## Selecting a crystal from crystals that contain bismuth by its formation energy

Which of 11 crystals that contain bismuth has a formation energy of −0.8717 eV/atom, within 0.0700 eV/atom? To answer this, the formation energy was calculated one candidate at a time using SevenNet-0 in SevenNet 0.13.0.

From earlier calculations, the volume per atom is available for every candidate, as shown in the following table.

```
candidate,volume per atom (Å³)
In6BiSbAs2P2 (C2),31.1
LuAlBi2O6 (P4/mmm),13.0
Ba2ScBiO6 (P4/mmm),15.5
Li2Cu4BiAsO8 (P4mm),12.4
NbBiO4 (Cmmm),14.7
HfPbBi2O6 (Pmm2),17.8
Li4TaNb2BiO12 (C2),12.9
TaBiO4 (I4_1/amd),16.1
YBi (rock salt),31.8
LuPtBi (P4_2/mmc),25.2
KMgBi (P4/nmm),35.3
```

The choice of candidates was guided by earlier results for crystals that contain bismuth, which show that those with a larger volume per atom mostly have a higher formation energy as well.

I started with LuAlBi2O6, and its formation energy comes out as −1.9505 eV/atom. The value is below the target, so the search moves to a candidate with a larger volume per atom. This is In6BiSbAs2P2, whose volume per atom is 31.1 Å³, and it gives −0.1325 eV/atom. The last two results give a straight line that reaches the target at a volume per atom of roughly 23.7 Å³, and LuPtBi, whose volume per atom of 25.2 Å³ is nearest among those left, gives −0.8306 eV/atom. This is close enough to the target of −0.8717 eV/atom, so this crystal is the one that was sought, found after three runs.